## A scan over the share of Zn replaced by Mg to reach a wanted Poisson's ratio for Zn3CdO4 (Amm2)

The question here is at which share of Zn replaced by Mg the Poisson's ratio of Zn3CdO4 (Amm2) reaches 0.3954, within 0.0010. We answer it with PBEsol calculations in VASP 6.6.1. Runs can be done at 0, 33.3, 66.7 and 100 %, but not at any setting in between or beyond.

The first run, at 33.3 %, gives 0.3898. Since the result is too low and the direction is not yet known, we make a second run at 66.7 %. The result is 0.3851. The last step went the wrong way, so the next run is at 0 %, on the other side. It gives 0.3957. That is close enough to the target of 0.3954, so the search ends after three runs. Between the runs, an interpolated estimate for exactly 0.3954 is about 1.7 %.